# Target volume per atom for AlInS3 (P6_3/mmc): a search over the biaxial strain in the (10-10) plane

I looked for the biaxial strain in the (10-10) plane at which the volume per atom of AlInS3 (P6_3/mmc) reaches 20.240 Å³, within 0.040 Å³, by calculating it with PBEsol in VASP. Only -2, -1, 0, +1 and +2 % can be used as settings.

At 0 %, the first calculation yields 20.414 Å³. I found the value to be too high. As stretching a crystal usually gives it more volume, the next setting to try was -1 %, and it gave 20.228 Å³. The value is within the tolerance, so the search was complete after two runs.